# Search over pressure for a specified volume per atom of AlIn5P6 (P-4m2)

This memo sets out a search for the pressure giving AlIn5P6 (P-4m2) a volume per atom of 24.1 Å³ within 0.1 Å³, using SCAN calculations in VASP 6.6.1. The settings that can be calculated are 0, 1.5, 3 and 6 GPa. Values in between cannot be run.

The first run, at 0 GPa, gives 24.6 Å³. The result stands too high, and pressure lowers the volume per atom. On that basis 3 GPa is chosen next and gives 23.6 Å³.

The last two runs, joined by a straight line, point to about 1.5 GPa. The run at 1.5 GPa, the nearest available, gives 24.1 Å³. That lies within tolerance, and no further runs are needed.